At which share of Se replaced by P does the lattice parameter a of TiSe2 (CdI2 type) reach 3.473 Å, within 0.003 Å? We answer this with PBE+D3(BJ) calculations in VASP. The choice is limited to 0, 5.56, 12.5 and 25 %, the only settings at which runs can be made.

A first run at 12.5 % gives 3.463 Å.

This is below the target, but one point does not give a direction. A second run at 0 % gives 3.481 Å.

Draw a straight line through the last two results: it hits the target near 5.6 %. The nearest setting we can use is 5.56 %, and it gives 3.474 Å.

That is close enough to the target of 3.473 Å, and we are done after three runs.

The runs described above appear below in the same order as they were made.

| share replaced (%) | a (Å) |
|---|---|
| 12.5 | 3.463 |
| 0 | 3.481 |
| 5.56 | 3.474 |